### Which pressure gives GaSbTe2Se (R3m) the wanted volume per atom

This search sought the pressure giving GaSbTe2Se (R3m) a volume per atom of 26.525 Å³, within 0.100 Å³. All runs used r2SCAN+D3(BJ) with VASP. Runs were possible only at 0, 1, 2 and 4 GPa.

Run 1 was made at 0 GPa and gave 28.116 Å³.

It is known that pressure lowers the volume per atom. Because the current value was too high, 1 GPa was chosen next. It gave 27.248 Å³.

A straight line through the two latest runs gave about 1.8 GPa for the target, so the next run was at 2 GPa, the closest available. It gave 26.588 Å³.

The result fell inside the tolerance, so no further runs were made. The search took three runs.